We look among 9 crystals that contain sulfur for one with a minimum direct gap of 0.288 eV, within 0.070 eV. The candidates are calculated one after the other with revPBE, using GPAW. The crystal structures had been relaxed beforehand with another method, PBE. The table below gives the mean atomic mass of each candidate, which is known in advance.

| candidate | mean atomic mass (u) |
|---|---|
| CsLiSO (P3m1) | 46.98 |
| CaZn6CdS8 (P-42m) | 50.08 |
| Mg3Se2S (P3m1) | 43.82 |
| NaYS2 (R-3m) | 44.00 |
| ZnS (wurtzite) | 48.72 |
| Zr3HfS8 (P-4m2) | 59.05 |
| HgPbS2 (I4/mcm) | 117.98 |
| NbAlCd2S6 (R3) | 53.71 |
| Mg3Cd3Se5S (P3m1) | 69.76 |

Since earlier results for crystals that contain sulfur show the minimum direct gap mostly to be smaller when the mean atomic mass is higher, the candidates are chosen with this in mind.

1. The search begins with Mg3Cd3Se5S, for which the calculation gives 1.217 eV.
2. As the result lies above the target, the next choice is HgPbS2, with a higher mean atomic mass of 117.98 u. It gives 0.291 eV.

The result fits the target, so this is the crystal in question. In all, two runs were made.